Runs with PBEsol in VASP search for the biaxial strain in its plane that brings the minimum direct gap of ZrHfSe4 (single layer) to 0.522 eV, within 0.020 eV. Runs are possible only at 0, +1, +2 and +3 %.

A first calculation at 0 % returns 0.353 eV.

Already at an end of the range, the first run gave a value that is too low. That leaves settings on one side only. Next is +1 %, which gives 0.479 eV.

Going the same way, the search continues at +2 %. Result: 0.598 eV.

No setting hits the target. +1 % and +2 % are neighbours, and 0.522 eV lies between their results, but neither result is within the tolerance. Closest is +1 %, with 0.479 eV. A straight line between the two reaches 0.522 eV at about +1.4 %.